### Crystals that contain tellurium with a given band gap

Target: a band gap of 1.790 eV (within 0.100 eV) among 13 crystals that contain tellurium. Candidates are calculated one at a time with G0W0@LDA using ABINIT 10.8.3. All crystal structures are those relaxed with PBEsol before the present runs. The candidates and their mean atomic masses, known in advance:

```
candidate      structure  mean atomic mass (u)
HgTe              P3_221                 164.1
K2Te        antifluorite                  68.6
Mg3Te2Se            P3m1                  67.8
MgCd2Te2Se          P3m1                  97.2
ZnCdTe2             P3m1                 108.2
BaTe           rock salt                 132.5
Cd2TeS             P-4m2                  96.1
ZnTe              P6_422                  96.5
Rb2Te       antifluorite                  99.5
CsAuTe              Pmma                 152.5
HgTe              P3_121                 164.1
PbTe            P6_3/mmc                 167.4
Mg2TeS              P3m1                  52.1
```

Within crystals that contain tellurium, earlier data link a higher mean atomic mass with a smaller band gap in most cases. This guides the choice, and the rule is not applied beyond crystals that contain tellurium.

BaTe comes first and gives 2.345 eV. Above target, so a higher mean atomic mass is needed. CsAuTe, at 152.5 u, gives 1.773 eV. The value lies within the tolerance, so this crystal is the answer to the search.